The aim is the biaxial strain in its plane giving TiSnSe4 (single layer) a work function of 5.64 eV, within 0.01 eV, found by PBEsol calculations in the unnamed code. Results are available solely for -1.5, -0.75, 0, +0.75 and +1.5 %.

The search starts at 0 %, with 5.69 eV.

The result exceeds the target, and a single run fixes no direction, so a trial at -0.75 % is made, giving 5.64 eV.

As this lies within the tolerance, no further runs are needed. The search took two runs.